This search looks for the biaxial strain in the (001) plane that gives Pd3Pt3Si2Ge (Amm2) a strain normal to the plane of 4.71 %, to within 0.40 %. Each run is a PBEsol calculation in GPAW 26.7.0. Calculations are available only at -2.4, -1.2, +1.2 and +2.4 %.

The search starts at +2.4 %. This gives −3.48 %. So far the value was too low. The search moved to +1.2 % because a crystal that is stretched in a plane usually gets thinner across it. This run gave −1.85 %. A linear estimate from the last two runs puts the target near −3.6 %. The closest setting is −2.4 %, which gives 4.52 %. This is close enough to the target. The search took three runs in all.

The following table summarizes the runs. Their order is the order in which they were made.

| strain (%) | normal strain (%) |
|---|---|
| 2.4 | −3.48 |
| 1.2 | −1.85 |
| −2.4 | 4.52 |